This search looks for the strain along [110] under uniaxial stress at which the maximum zone-centre phonon frequency without LO shift of ZrSiO4 (I4_1/amd) equals 977 cm⁻¹ within 1 cm⁻¹. Each run is a PBE calculation in the unnamed plane-wave code. Runs are possible at -4.5, -3, -1.5 and 0 %, and at no settings outside this list.

At 0 %, the first calculation yields 967 cm⁻¹. Run one was made at the extreme setting and fell short of the target. With the remaining settings all on one side, −1.5 % came next. Its result was 970 cm⁻¹. The straight line through the last two results crosses the target at about −5.0 %. At the nearest setting, −4.5 %, I get 977 cm⁻¹. That is within the tolerance, so the search stops here.